**Search among crystals of space group I4/m for a crystal with a specified effective electron mass**

To identify a crystal with an effective electron mass of 0.60 mₑ (tolerance 0.03 mₑ) among 11 crystals of space group I4/m, LDA calculations were run in GPAW 26.7.0 for one candidate at a time.

The minimum direct gap of each candidate, known from earlier calculations, is listed below.

| candidate | minimum direct gap (eV) |
|---|---|
| Sr2MgWO6 | 3.04 |
| Sr2ZrSnS2O4 | 3.05 |
| Ca2TaAlO6 | 4.07 |
| Li2PCl5 | 0.53 |
| Ca2TiSnO6 | 3.38 |
| TaPb2BiO6 | 1.70 |
| Li2InCl5 | 2.75 |
| Sr2ZrHfO6 | 3.90 |
| Sr2TaBiO6 | 2.48 |
| TiSnPb2O6 | 2.34 |
| Sr2HfSnO6 | 4.43 |

Among crystals of space group I4/m, earlier results showed that the effective electron mass was mostly larger where the minimum direct gap was larger, and candidates were chosen accordingly.

Starting with TiSnPb2O6, we obtained 0.31 mₑ.

The value was below the target. A crystal with a larger minimum direct gap, Ca2TiSnO6 at 3.38 eV, was calculated next and yielded 0.81 mₑ.

Fitting a straight line to the last two points gave a minimum direct gap of roughly 2.94 eV for the target. The candidate nearest to this, Sr2MgWO6 (3.04 eV), gave 1.11 mₑ.

The result of Sr2MgWO6 did not follow the expected trend and moved away from the target. This indicated that the minimum direct gap did not account for everything, and the search proceeded. The next candidate, Sr2TaBiO6, was chosen for its smaller minimum direct gap of 2.48 eV, because the previous value was too high. It gave 0.60 mₑ.

This crystal met the requirement, and the search ended after four runs.